# Search over biaxial strain in the (10-10) plane for a chosen in-plane stress of BaAu2 (P6/mmm)

At which biaxial strain in the (10-10) plane does the in-plane stress of BaAu2 (P6/mmm) come to -0.264 GPa, within 0.050 GPa? This was determined from PBEsol calculations in the unnamed plane-wave code. Only a fixed set of settings can be used for the runs, namely -1, -0.5, +0.5 and +1 %.

A first calculation was made at +0.5 %, giving 0.256 GPa.

The value so far is too high. Since more stretching needs more tensile stress, the next run uses -0.5 %, which gives -0.264 GPa.

This falls within the tolerance, so the search is complete after two runs.